Which of 8 sheets that contain tellurium has an electron affinity of 4.449 eV, within 0.060 eV? We answer this by calculating the electron affinity with PBE in CP2K, one candidate after the other.

The following table gives the band gap for each candidate, as obtained in earlier calculations.

```
candidate      band gap (eV)
AsTeCl                  1.62
W3Te2S4                 1.48
Zr4TeSe4S3              0.43
GeSnSb4Te4Se4           0.29
VTe2                    0.34
ZrHf2TeSe4S             0.19
Bi3SbTe6                0.84
Ge4TeSe3                1.02
```

For sheets that contain tellurium, earlier results suggest that the electron affinity is mostly smaller when the band gap is larger. The choice of candidates follows this trend.

1. First up is Zr4TeSe4S3, with a result of 5.321 eV.
2. Since the value is too high, we pick Ge4TeSe3, whose band gap is larger at 1.02 eV. The calculation gives 3.641 eV.
3. Fitting a straight line to the last two results places the target at a band gap of about 0.74 eV. Bi3SbTe6, at 0.84 eV, is the closest of those left, and its result is 4.315 eV.

After three runs, the workflow stops without finding a suitable crystal. The earlier results and the search rule point to a band gap between 0.43 eV and 0.84 eV. No candidate left to try lies in that interval, and the nearest value we obtained was 4.315 eV, for Bi3SbTe6.